This search runs through 10 crystals of space group P4/nmm one at a time, calculating the effective electron mass with PBEsol in VASP, until one gives 0.293 mₑ within 0.009 mₑ.

Each candidate has a minimum direct gap from earlier calculations. These are listed below.

| candidate | minimum direct gap (eV) |
|---|---|
| YClO | 4.856 |
| ScInN2 | 0.521 |
| ZrPbN2 | 0.610 |
| BaClF | 5.225 |
| RbLiS | 2.934 |
| CsRbSe | 1.822 |
| NaLiS | 3.099 |
| KLiS | 3.177 |
| RbKO | 1.523 |
| BaIF | 3.770 |

Earlier results for crystals of space group P4/nmm show that those with a larger minimum direct gap mostly have a larger effective electron mass. This guides the choice of candidates.

1. First, RbLiS is calculated. Result: 0.316 mₑ.
2. This is too high, so the next candidate has a smaller minimum direct gap: CsRbSe, with 1.822 eV. It gives 0.320 mₑ.
3. CsRbSe moved the value away from the target. The minimum direct gap is therefore not the only factor, and the search continues. Since the value is above the target, the search moves to a smaller minimum direct gap. RbKO, at 1.523 eV, yields 0.404 mₑ.
4. Contrary to the rule of thumb, RbKO lies further from the target. Factors other than the minimum direct gap play a part. The search goes on. Since the value is above the target, the search moves to a smaller minimum direct gap. ScInN2, at 0.521 eV, yields 0.293 mₑ.

With this result inside the tolerance, the crystal is identified and the search is complete after four runs.